**Finding the share of As replaced by P at which AlInAs2 (Cm) reaches a target band gap**

Which share of As replaced by P gives AlInAs2 (Cm) a band gap of 0.638 eV? We accept results within 0.040 eV. The calculations use GPAW with PBEsol+D3(BJ). The atomic positions and cells had been relaxed with r2SCAN before these runs. The available settings are 0, 16.7, 50, 83.3 and 100 %. Runs at any other setting are not possible.

We start at 0 %. The result is 0.551 eV. The first run used the setting at one end of the range, and its result was too low. Only settings on one side remain. The next run uses 16.7 % and gives 0.653 eV. The result lies within the tolerance of the target value. We stop.